The density of SrO (rock salt) as a function of share of Sr replaced by Ca

For SrO (rock salt), we want the share of Sr replaced by Ca at which its density equals 3.916 g/cm³ within 0.080 g/cm³. Runs with PET-OMat-S in UPET 0.3.1 settle this. Calculations were possible only at 0, 25, 50, 75 and 100 %.

We start at 0 %, which gives 4.884 g/cm³.

Because the starting setting was already at the edge of the range, a result that is too high leaves the search with only one direction to move in. Trying 25 % next gives 4.524 g/cm³.

A straight line through the last two runs reaches the target at about 67 %. The nearest available setting is 75 %, which gives 3.730 g/cm³.

Between 25 % and 75 % the result crosses the target. At 50 %, in that range, we get 4.141 g/cm³.

Between the neighbouring settings 50 % and 75 %, the result passes from one side of 3.916 g/cm³ to the other, yet neither value is within the tolerance. We therefore keep 75 %, which gives 3.730 g/cm³. A straight line through the two results suggests that the target would be met at about 64 %.